# Setting the electron affinity of RbTlO (P4/nmm) by adjusting the thickness of a film with (100) faces

At which thickness of a film with (100) faces does the electron affinity of RbTlO (P4/nmm) reach 2.34 eV, within 0.03 eV? Calculations with HSE06@PBE in GPAW 26.7.0 answer this. All crystal structures had first been relaxed with PBEsol, and the calculations start from these. The available settings are 5.1, 7.6, 10.2 and 12.7 Å, and no other values can be run.

The first run, at 10.2 Å, gives 2.84 eV. This is too high, and a single run does not show which way to go, so a second run is made at 5.1 Å. It gives 2.33 eV. This is within the tolerance of the target, so the search ends here.